## A screen of crystals that contain silicon for a chosen mean nearest-neighbour distance

The aim was to identify which of 10 crystals that contain silicon had a mean nearest-neighbour distance of 2.3604 Å within 0.0300 Å. Candidates were calculated one after the other with r2SCAN in the unnamed plane-wave code. The mean atomic mass, already known for every candidate, is listed in the following table.

| candidate | structure | mean atomic mass (u) |
|---|---|---|
| TiTa2Si2 | P4/mbm | 93 |
| NaCdSi | P4/nmm | 54 |
| In2Si2O7 | C2/m | 36 |
| AgSi2P3 | Cm | 43 |
| Si9Pb | R3m | 46 |
| Zr2NbSi2 | P4/mbm | 66 |
| Si2GeN4 | Imma | 26 |
| Cu2SiSe3 | Cc | 65 |
| TaSiC2 | P6_3mc | 58 |
| Ni4Ru4Si5Ge3 | Pm | 62 |

Candidates were chosen according to earlier findings for crystals that contain silicon, in which a higher mean atomic mass mostly accompanied a larger mean nearest-neighbour distance.

The calculation for Zr2NbSi2, the first candidate, yielded 2.5944 Å. This result was too high, so a crystal with a lower mean atomic mass was taken next: NaCdSi, with 54 u, gave 2.8636 Å. With NaCdSi, the result moved in the wrong direction, which indicated that the mean atomic mass was not all that counted. Further candidates were calculated. To lower the result, we selected Si2GeN4, whose mean atomic mass of 26 u was lower, and obtained 1.8230 Å. From a straight line through the two latest results, the target was expected near a mean atomic mass of 40 u. We therefore calculated AgSi2P3, with 43 u, and obtained 2.2634 Å. The last two results, joined by a straight line, pointed to a mean atomic mass of about 47 u. Among those left, Si9Pb was closest at 46 u, and it gave 2.3770 Å. This crystal was therefore identified as the one sought, and the search ended after five runs.